Target mean nearest-neighbour distance of Al (fcc): search over pressure

Runs with r2SCAN in VASP determine at which pressure the mean nearest-neighbour distance of Al (fcc) comes to 2.7925 Å, within 0.0030 Å. Runs are possible only at the following settings: 0, 1.5, 3, 4.5 and 6 GPa.

Starting at 0 GPa gives 2.8208 Å. The value so far is too high. Since pressure usually brings the atoms closer together, the next run uses 3 GPa, which gives 2.7928 Å. That is close enough to the target, so the search stops here.